B5As3N2 (Imm2): which pressure gives a volume per atom of 10.159 Å³, to within 0.040 Å³? Calculations with PBE in GPAW 26.7.0 should answer this. Only 0, 4, 8, 12 and 16 GPa can be run, and nothing else is available.

At 12 GPa the result is 9.765 Å³. 4 GPa next, because the value is too low and pressure lowers the volume per atom. Result: 10.147 Å³. Inside the tolerance, so search finished. Total: two runs.